We searched 12 crystals of space group P4/mmm for one with a degree of spin polarisation near the Fermi level of 40.2 % (within 4.0 %). Candidates were calculated one after another with revPBE in GPAW. The structures used here had been relaxed beforehand with PBEsol. The mean atomic mass was already known for every candidate and is listed below.

| candidate | mean atomic mass (u) |
|---|---|
| MnCo6Pt | 75.5 |
| FeCo6Pt | 75.6 |
| Sr2VSbO6 | 44.4 |
| CoNiW2 | 121.3 |
| Fe2CoNi | 57.3 |
| HfVO4 | 48.9 |
| MnPt | 125.0 |
| MnPd | 80.7 |
| FePd3 | 93.8 |
| BaZrFe2O6 | 43.6 |
| FeCo3 | 58.2 |
| YTiAl2O6 | 28.7 |

Earlier results for crystals of space group P4/mmm showed that those with a higher mean atomic mass mostly have a lower degree of spin polarisation near the Fermi level. This guided the choice of candidates.

1. First calculated was CoNiW2, with a degree of spin polarisation near the Fermi level of 1.1 %.
2. This was too low, so a crystal with a lower mean atomic mass came next: MnPd, whose mean atomic mass is 80.7 u. It gave 38.1 %.

So this was the crystal in question, found after two runs.